For Ag2Se (I4/mmm) we ask which biaxial strain in the (001) plane gives a strain normal to the plane of 2.3 % within 0.2 %. The answer comes from a series of PET-OMat-S calculations carried out in UPET. Our choice is restricted to -1, -0.5, +0.5 and +1 %, because these are the only settings at which a run can be done.

We start at +0.5 % and obtain −0.7 %. The value so far is too low. Since a crystal that is stretched in a plane usually gets thinner across it, the next run uses −0.5 %, which gives 1.2 %. A straight line through the last two runs reaches the target at about −1.08 %. The nearest setting available is −1 %, and it gives 2.3 %. That is within the tolerance, and the search ends here.

The table below lists every run described above, in the order in which it was made.

| strain (%) | normal strain (%) |
|---|---|
| 0.5 | −0.7 |
| −0.5 | 1.2 |
| −1 | 2.3 |